### Finding the biaxial strain in the (0001) plane that gives Cu2Ir (CdI2 type) a target density of states near the Fermi level

For Cu2Ir (CdI2 type), I want the biaxial strain in the (0001) plane that puts the density of states near the Fermi level at 0.66 states/eV per atom, within 0.01 states/eV per atom. The runs use PBEsol in Quantum ESPRESSO 7.5. Runs were possible only at -4.5, -3, -1.5 and 0 %, so the answer is limited to these settings.

At −3 %, the first result is 0.58 states/eV per atom. The value is too low. With only one run the direction is unknown, so I try −1.5 % next, which gives 0.62 states/eV per atom.

The last two runs, joined by a straight line, point to about 0.0 %. I take 0 % as the nearest setting and obtain 0.66 states/eV per atom. This falls within the tolerance, so I ended the search.

The table below lists all runs described above, in the order I made them.

```
strain (%)  DOS within 0.2 eV of the Fermi level (states/eV per atom)
−3                                                               0.58
−1.5                                                             0.62
0                                                                0.66
```